CoNi3 (Cmmm): adjusting biaxial strain in the (001) plane to reach a given in-plane stress

For CoNi3 (Cmmm) I look for the biaxial strain in the (001) plane that brings the in-plane stress to 9.3 GPa within 0.9 GPa. The runs are PBEsol calculations done in Quantum ESPRESSO. I can only run calculations at the following settings: -2, -1, +1 and +2 %.

Beginning with -1 %, I get -4.8 GPa.

So far the result is too low. It is known that more stretching needs more tensile stress. This points me to +2 %, and that run gives 8.8 GPa. This result lies close enough to 9.3 GPa, and the search ends after two runs.